### Finding the thickness of a film with (11-20) faces that gives MgZnO2 (P3m1) the wanted electron affinity

We seek the thickness of a film with (11-20) faces at which MgZnO2 (P3m1) attains an electron affinity of 3.65 eV to within 0.01 eV, determining it through PBEsol calculations in GPAW. Because runs can be performed only at 4.9, 6.5, 8.2 and 9.8 Å, the discussion that follows is confined to these settings.

The opening run is made at 9.8 Å and returns 3.70 eV. A value that is too high at the very end of the range leaves only the settings on one side to be tried, and the search accordingly moved to 6.5 Å, where the result was 3.59 eV. Since the results at 6.5 Å and 9.8 Å bracket the target, 8.2 Å, lying between them, is tried next and yields 3.65 eV. Since this meets the target of 3.65 eV within the tolerance, the search ended here, having required three runs in all.